At which share of Ga replaced by Al does the Debye temperature of GaAs (zinc blende) come to 346.71 K, within 2.00 K? I used PBEsol calculations in VASP 6.6.1 to find out. My runs can be set up at 0, 25, 50, 75 and 100 % and nowhere else.

My first run was at 100 %, and the result is 381.27 K. At the extreme setting used first, the result was too high. I therefore turned to the remaining side and ran 75 %, which gives 365.64 K.

The linear estimate from the last two runs is about 45 %. I used 50 %, the nearest setting available, and it gives 352.67 K. That was the right direction, but not far enough. The next run, at 25 %, gives 341.83 K. I stopped without a setting that matches. The target, 346.71 K, falls between the results at 25 % and 50 %, which are adjacent, and neither is close enough. The nearest result belongs to 25 % and is 341.83 K. Joining the two results by a straight line, I estimate that 346.71 K would be reached at about 36 %.